At which pressure does Co2PdRuSi8 (Pmmm) attain a mean nearest-neighbour distance of 2.324 Å within 0.003 Å? I address this question with PET-OMat-S in UPET. I could only run calculations at 0, 4, 8, 12 and 16 GPa, so the answer is restricted to these settings.

My first run, at 8 GPa, gives 2.307 Å. At this point my result was too low. It is known that pressure usually brings the atoms closer together, so the next setting I chose was 4 GPa, and it yielded 2.324 Å. I reach the target at 4 GPa with 2.324 Å, after two runs in total.